## Substitution energy across iron-doped crystals: a screening study

This search covers 13 iron-doped crystals, and the aim is a substitution energy of 1.3 eV within 0.1 eV. Candidates are calculated one by one with MACE-MPA-0+D3(BJ) in MACE 0.3.16. Each candidate's change in volume per atom, known from earlier calculations, appears in the following table.

```
candidate,crystal structure,defect,change in volume (%)
WMoSe2S2,P-6m2,"Fe-doped, cell of 24 atoms",-0.14
W4Se7S,P3m1,"Fe-doped, cell of 36 atoms",-0.37
Mo2SeS3,P-6m2,"Fe-doped, cell of 36 atoms",-0.11
MoS2,P6_3/mmc,"Fe-doped, cell of 24 atoms",0.11
WMo3S8,Pmm2,"Fe-doped, cell of 24 atoms",0.40
WMo2S6,Cm,"Fe-doped, cell of 27 atoms",-0.10
Al2Ga3As5,R3m,"Fe-doped, cell of 30 atoms",-0.83
W2Mo2Se5S3,P3m1,"Fe-doped, cell of 36 atoms",0.12
Ga3In2As4P,R3m,"Fe-doped, cell of 30 atoms",-0.92
W2SeS3,P3m1,"Fe-doped, +1% biaxial strain in the (0001) plane, cell of 24 atoms",-0.77
IrSi,P2_13,"Fe-doped, cell of 32 atoms",-0.88
Al2Ru,Fddd,"Fe-doped, cell of 48 atoms",-0.37
Ga3Te2Se,C2/m,"Fe-doped, cell of 36 atoms",-0.07
```

The choice draws on earlier results for iron-doped crystals: those with a larger change in volume per atom mostly show a higher substitution energy.

First in line is Fe-doped WMo3S8, whose substitution energy is 2.3 eV.

With the result too high, Fe-doped W4Se7S is chosen for its smaller change in volume per atom of -0.37 %. It yields 1.3 eV.

With this result, the crystal sought has been found.